The biaxial strain in the (001) plane is sought at which the mean nearest-neighbour distance of Si3Ge2Sn (Imm2) comes to 2.4587 Å, to within 0.0030 Å. Runs use r2SCAN with VASP. Calculations are available only at -2.4, -1.2, 0, +1.2 and +2.4 %.

Starting at 0 %, the run gives 2.4345 Å. So far the value is too low. It is known that stretching a crystal usually moves its atoms apart. Accordingly +1.2 % is tried next and yields 2.4476 Å.

By linear estimate from the last two runs, the target lies near +2.2 %. The run at +2.4 %, the closest setting available, gives 2.4608 Å. This is within the tolerance of the target, and the search ends after three runs.